Calculations with HSE06@PBE in GPAW are used, one candidate at a time, to find which of 11 crystals of three elements has a minimum direct gap of 1.07 eV to within 0.10 eV. All calculations start from structures relaxed earlier with PBEsol. Listed below is the mean atomic mass of each candidate, which is already known.

| candidate | structure | mean atomic mass (u) |
|---|---|---|
| NaNbO3 | Cmcm | 33 |
| ZrMoO5 | I4mm | 38 |
| WSb2O6 | Aea2 | 58 |
| LaAlH6 | R-3m | 21 |
| Zr2Se3S | C2 | 75 |
| In2PO5 | P-1 | 43 |
| AlAuS3 | Cc | 64 |
| Ga8AsP7 | R3 | 53 |
| KMgBi | P4/nmm | 91 |
| ZnPdF6 | R-3 | 36 |
| Cd2PI | P3m1 | 96 |

Earlier results for crystals of three elements show that those with a higher mean atomic mass mostly have a smaller minimum direct gap. This guides the choice among the candidates.

For Cd2PI, the first candidate, the minimum direct gap comes out as 0.85 eV. To bring the value up, the next candidate is KMgBi, whose mean atomic mass is lower at 91 u. The result is 1.07 eV. Here the tolerance is met, and this crystal is the one that was looked for.